At which share of As replaced by P does the bulk modulus of AlAs (zinc blende) reach 76.1 GPa, within 0.7 GPa? This is answered with PBEsol calculations in GPAW. Runs are available only at 0, 25, 50, 75 and 100 %.

First run, at 100 %: 86.9 GPa. Run one sat at the edge of the available settings and came out too high. With one side left to search, 50 % is next. Result: 79.4 GPa. A straight line through the last two runs reaches the target at about 28 %. The nearest available setting, 25 %, gives 75.8 GPa. The target was 76.1 GPa. This result is within tolerance, and the search stops here.